Using PBE+D3(BJ) in VASP 6.6.1, we search for the strain along [100] under uniaxial stress that gives CuSnO2 (P4mm) a transverse strain of 0.97 %, within 0.20 %. Calculations were possible only at -3, -1.5, +1.5 and +3 %.

Starting with +1.5 %, we get -0.77 %. The value so far is too low. Since a crystal that is stretched in one direction usually shrinks across it, the next setting should lie on the side that corrects this, so we try -3 %, which gives 1.48 %. A straight line through the last two runs reaches the target at about -2.0 %. The nearest available setting is -1.5 %, which gives 0.69 %. The settings -3 % and -1.5 % are neighbours, and the target of 0.97 % lies between their results, yet neither result falls within the tolerance. The closer of the two is -1.5 %, with 0.69 %. A straight line between the two results reaches 0.97 % at about -2.0 %.

Below is the full list of runs from this part of the work, in chronological order.

```
strain (%)  transverse strain (%)
1.5                         -0.77
-3                           1.48
-1.5                         0.69
```